Finding a crystal with a chosen maximum zone-centre phonon frequency without LO shift among crystals that contain copper

The aim is to find, among 9 crystals that contain copper, one with a maximum zone-centre phonon frequency without LO shift of 566.26 cm⁻¹ within 20.00 cm⁻¹. Candidates are calculated one at a time with PET-OMat-S in UPET.

The mean nearest-neighbour distance of every candidate is known from previous calculations and is tabulated as follows.

| candidate | structure | mean nearest-neighbour distance (Å) |
|---|---|---|
| Ga6CuPt | P-6m2 | 2.6153 |
| VZnCu2S4 | I-4 | 2.2755 |
| LiMn2CuO4 | P-1 | 1.8480 |
| CaCuAs | P6_3/mmc | 2.6560 |
| Cu3CS | Amm2 | 2.0693 |
| CoCu | P4/nmm | 2.4668 |
| SrCuSb | half-Heusler | 2.9449 |
| Zn2NiCu | Pmmm | 2.5549 |
| Al3CoNiCu | P4mm | 2.4964 |

Earlier results for crystals that contain copper show that those with a larger mean nearest-neighbour distance mostly have a lower maximum zone-centre phonon frequency without LO shift. This guides the choice of candidates.

The search begins with SrCuSb. Its maximum zone-centre phonon frequency without LO shift is calculated as 149.15 cm⁻¹.

This is too low, so a crystal with a smaller mean nearest-neighbour distance is taken next: VZnCu2S4, whose mean nearest-neighbour distance is 2.2755 Å. It gives 393.20 cm⁻¹.

As the value is below the target, Cu3CS is tried next, having a smaller mean nearest-neighbour distance (2.0693 Å). It yields 572.21 cm⁻¹.

This lies within the tolerance of the target, and the crystal is the one looked for. The search ends after three runs.